At which share of Sb replaced by As does the lattice parameter b of Al2Ga2InSb5 (Cm) reach 4.400 Å, within 0.020 Å? PBE calculations in GPAW answer this. The accessible settings are limited to 0, 20, 60, 80 and 100 %.

A first calculation at 0 % returns 4.450 Å. The opening run, at an extreme setting, gave too high a value. That leaves settings on a single side. Next is 20 %, with a result of 4.390 Å. The result lies close enough to 4.400 Å, within the tolerance, and the search is complete. Exactly 4.400 Å would follow at about 16.7 %, by interpolation between the runs.